We are looking for a crystal with an electronic permittivity of 4.83, give or take 0.20, among 11 crystals of space group P6_3/mmc. Each candidate is calculated in turn with PBEsol, using the unnamed plane-wave code. The table below gives the band gap of every candidate, taken from earlier calculations.

| candidate | band gap (eV) |
|---|---|
| CaSe | 2.31 |
| LiScO2 | 3.78 |
| Zn2AlInO5 | 1.57 |
| LiLaO2 | 3.09 |
| ScAuO2 | 1.87 |
| NaTaO2 | 1.36 |
| YAlO3 | 3.61 |
| YAgO2 | 2.60 |
| Ba3BPO3 | 1.29 |
| CuScO2 | 2.33 |
| LiYO2 | 3.36 |

For crystals of space group P6_3/mmc, earlier data show a lower electronic permittivity mostly accompanying a larger band gap. That trend informs which candidate comes next.

First up is NaTaO2, which gives 7.39.

That is too high, so a crystal with a larger band gap is next: LiLaO2, whose band gap is 3.09 eV. It gives 3.61.

The last two results, joined by a straight line, point to a band gap of about 2.53 eV. Running YAgO2 (2.60 eV), the nearest remaining, gives 5.14.

No match found over three runs. The search rule, taken with the results to date, points to a band gap between 2.60 eV and 3.09 eV for the crystal we are after. None of the candidates not yet tried lies in that interval. The closest was YAgO2, at 5.14.